Searching crystals of space group Cm for a target effective electron mass

Among 10 crystals of space group Cm, we seek one with an effective electron mass of 0.265 mₑ, allowing a deviation of 0.030 mₑ. Each candidate is calculated separately with LDA, using GPAW. Structural relaxation was done in a separate, earlier step with rev-vdW-DF2, and the values here were computed on the resulting structures. The following table lists the candidates together with their band gap, which earlier calculations had already provided.

```
candidate   band gap (eV)
Ge6Sn2Se7S           0.57
Sn8Se5S3             0.67
Sn8Se3S5             0.70
MgGeO2               1.36
AlB4N5               1.84
BaSn3O4              0.76
SrSn3O4              0.79
As4Te3S3             0.36
Mo4Te7S              0.52
ZnPb3O4              0.77
```

The choice of candidates followed a trend seen in earlier results for crystals of space group Cm, where a larger band gap mostly comes with a larger effective electron mass. A first calculation, for Sn8Se5S3, returns 0.204 mₑ. Since the value lies below the target, the search moves to a larger band gap and takes BaSn3O4 (0.76 eV), which yields 0.496 mₑ. According to a linear estimate based on the last two results, a band gap of about 0.69 eV should meet the target. Of the remaining candidates, Sn8Se3S5 lies closest at 0.70 eV, and the calculation returns 0.209 mₑ. The search therefore closed without finding a suitable crystal. Both the rule that guided it and the values obtained so far suggest a band gap between 0.70 eV and 0.76 eV, yet none of the candidates still untried lies within those bounds. The value for Sn8Se3S5, 0.209 mₑ, was the closest one reached.